For 10 crystals of three elements, the question is which one has an elastic constant C11 of 423 GPa within 7 GPa. Runs use PET-MAD-S 1.6 with UPET, one crystal at a time. Known volume per atom of the candidates, from earlier calculations:

```
candidate  structure  volume per atom (Å³)
Li4AgI5         R-3m                27.313
ScAlAs2        P-4m2                25.648
Li2MgSn     P6_3/mmc                21.599
Al3CuRu2      P4/mmm                13.147
Al3Sb2As        P3m1                27.289
HfTiSi      P6_3/mmc                16.684
LiSbS2          R-3m                20.363
CaAlAs          P3m1                24.349
Ti2NbN3        P-3m1                 9.929
YSc2As3       P4/mmm                22.051
```

The candidates are crystals of three elements. Earlier results for crystals of three elements indicate that a larger volume per atom mostly comes with a lower elastic constant C11, and this guides which candidate is tried. A first calculation for Al3Sb2As yields 99 GPa. Below target, so a smaller volume per atom is needed. Ti2NbN3, at 9.929 Å³, gives 424 GPa. The search stops here, since this crystal meets the target. Total: two runs.